### On finding a specified Debye temperature among crystals that contain oxygen

Calculations with MACE-MPA-0 in MACE 0.3.16 are used to find, among 14 crystals that contain oxygen, one with a Debye temperature of 252.06 K within 20.00 K. Each calculation treats a single candidate. The table below gives the known mean atomic mass of every candidate.

| candidate | structure | mean atomic mass (u) |
|---|---|---|
| SiGe3N4O2 | P1 | 33.40 |
| MgZn2CdO4 | Amm2 | 41.43 |
| NaGaSiGeO6 | C2 | 28.94 |
| Li4SiO4 | Cmcm | 13.32 |
| Li2ZnSi2O6 | P2 | 21.04 |
| ScNbPb2O6 | Amm2 | 64.83 |
| TiSi2GeO8 | Immm | 25.39 |
| Y4BiAsO4 | C2/m | 70.35 |
| AlCuSn2O6 | R3 | 42.39 |
| NaFeSn2O6 | C2/c | 41.22 |
| La2TiPbO6 | R-3 | 62.89 |
| NaLiMn2O4 | P2/m | 25.48 |
| La3MgO | Pm-3m | 91.41 |
| TiNbO4 | Pca2_1 | 34.13 |

Among crystals that contain oxygen, a higher mean atomic mass has mostly gone with a lower Debye temperature in earlier results, and the choice is made accordingly. The first candidate is Li2ZnSi2O6, whose Debye temperature comes out as 538.44 K. Being above the target, the result points to a crystal with a higher mean atomic mass. For AlCuSn2O6, with 42.39 u, the calculation gives 479.55 K. Since the value is too high, the search moves to a higher mean atomic mass and takes Y4BiAsO4 (70.35 u), which yields 269.68 K. This is the crystal that was looked for, and the search stops here.